At which share of In replaced by Al does the formation energy of In2O3 (R-3c) reach −2.055 eV/atom, within 0.070 eV/atom? Calculations with RPBE in GPAW answer this. Runs are possible only at 0, 25, 50, 75 and 100 %.

We start at 0 %. The result is −1.380 eV/atom. The first run at an extreme setting gave a value that was too high. This leaves settings on one side only. We therefore try 25 %. The result is −1.679 eV/atom. A straight line through the two latest points suggests 56 %. Running at 50 %, as close as the settings allow, gives −2.008 eV/atom. The tolerance is met, so the search ends. It took three runs in total.

The runs appear below in the order in which they were carried out.

| share replaced (%) | formation energy (eV/atom) |
|---|---|
| 0 | −1.380 |
| 25 | −1.679 |
| 50 | −2.008 |